**Matching a wanted product of resistivity and mean free path across crystals of three elements**

Which of 11 crystals of three elements has a product of resistivity and mean free path of 13.6 ×10⁻¹⁶ Ω m² within 0.4 ×10⁻¹⁶ Ω m²? Product of resistivity and mean free path is calculated one candidate at a time with PBEsol in VASP. Each candidate's volume per atom is already known from earlier calculations:

| candidate | volume per atom (Å³) |
|---|---|
| AlCoIr2 (P3m1) | 13.12 |
| AlNiAg (I4mm) | 13.56 |
| NbRuSi (half-Heusler) | 16.73 |
| Al3SbN2 (P3m1) | 14.84 |
| CoNiRu2 (Pmm2) | 11.97 |
| CoNiRu2 (P-6m2) | 11.94 |
| LaRu2P2 (I4/mmm) | 17.05 |
| LaMg2Ge2 (P-3m1) | 24.46 |
| Al3NiCu (P3m1) | 13.96 |
| SrAg2Ge2 (I4/mmm) | 20.85 |
| TiAlCo (I4mm) | 13.25 |

Among crystals of three elements, those with a larger volume per atom have mostly had a larger product of resistivity and mean free path in earlier results, which guides the search. For SrAg2Ge2, the first candidate, product of resistivity and mean free path is 14.6 ×10⁻¹⁶ Ω m². The result is too high, which points to a smaller volume per atom. The next candidate is therefore LaRu2P2, with a volume per atom of 17.05 Å³, and it gives 13.4 ×10⁻¹⁶ Ω m². This crystal is the one looked for, and the search ends here.